The task is to find, among 13 crystals that contain aluminium, one with a Debye temperature of 376.36 K, give or take 10.00 K. Candidates are calculated one by one with PBEsol in the unnamed plane-wave code.

Here are the candidates alongside their mean nearest-neighbour distance, as found in earlier calculations.

```
candidate,structure,mean nearest-neighbour distance (Å)
Mg2AlIn,P2/m,3.022
Al2NiRu,Heusler,2.528
LaScAl2O6,P-3m1,1.931
Al4Ga2Sb3As2P,Pm,2.493
AlGaIn2O6,R3,1.976
Al2SnO5,Cmcm,1.885
Ba2AlSbO6,P4/mmm,2.126
LuAl2,cubic Laves,2.869
YAl2InN4,P-42m,1.997
AlIr,CsCl type,2.589
AlGa3P2N2,Cm,2.042
AlIrWMo,Pmmm,2.616
YAlCO,P6_3mc,1.997
```

Previous results for crystals that contain aluminium suggest a useful rule: where the mean nearest-neighbour distance is larger, the Debye temperature is mostly lower. The search makes use of this.

We start with Mg2AlIn, which gives 289.15 K. Since the value is below the target, a crystal with a smaller mean nearest-neighbour distance comes next. AlIrWMo, whose mean nearest-neighbour distance is 2.616 Å, yields 376.07 K. With that result, the search has found its crystal, after two runs.